Locating a chosen ionisation energy within films that contain zinc

This section describes how I searched 12 films that contain zinc for an ionisation energy of 6.03 eV (within 0.08 eV), computing the ionisation energy for each candidate in turn with HSE06@PBE in GPAW 26.7.0. The crystal structures had been relaxed with PBE before these calculations. For reference, the candidates and their band gap, known from earlier calculations, are:

<table>
<tr><th>candidate</th><th>crystal structure</th><th>film</th><th>band gap (eV)</th></tr>
<tr><td>ZnO(11-20)</td><td>wurtzite</td><td>8.2 Å</td><td>2.946</td></tr>
<tr><td>Zn3HgS4(010)</td><td>Cm</td><td>7.9 Å</td><td>2.925</td></tr>
<tr><td>Mg2ZnSi3N6(010)</td><td>Cm</td><td>13.8 Å</td><td>2.510</td></tr>
<tr><td>MgZn5O6(10-10)</td><td>P31m</td><td>4.9 Å</td><td>3.570</td></tr>
<tr><td>Zn6Cd2S7O(11-20)</td><td>–</td><td>8 Å, O at the surface</td><td>3.071</td></tr>
<tr><td>ZnSb(010)</td><td>Pbca</td><td>11.7 Å</td><td>0.820</td></tr>
<tr><td>MgZnTe2(110)</td><td>Pmc2_1</td><td>7.8 Å</td><td>2.857</td></tr>
<tr><td>Mg3ZnO4(11-20)</td><td>P3m1</td><td>6.6 Å</td><td>4.042</td></tr>
<tr><td>ZnCd3Te2Se2(010)</td><td>Cm</td><td>8.9 Å</td><td>2.091</td></tr>
<tr><td>ZnCd2Se2S(010)</td><td>Cm</td><td>6.3 Å</td><td>2.527</td></tr>
<tr><td>Mg2ZnO3(100)</td><td>C2/m</td><td>19.2 Å</td><td>4.191</td></tr>
<tr><td>ZnCdTe2(11-20)</td><td>P3m1</td><td>9.0 Å</td><td>2.407</td></tr>
</table>

For films that contain zinc, earlier calculations show that the ionisation energy mostly rises with the band gap: a larger band gap usually comes with a higher ionisation energy. This guided my choice. Starting with Mg3ZnO4(11-20), I obtain 6.97 eV. To bring the result down, I turned to Zn6Cd2S7O(11-20), which has a smaller band gap of 3.071 eV. Its result is 6.85 eV. The value is above the target. Moving to a smaller band gap, I calculated ZnCd3Te2Se2(010), whose band gap is 2.091 eV, and found 5.98 eV. This crystal is therefore the one I was looking for.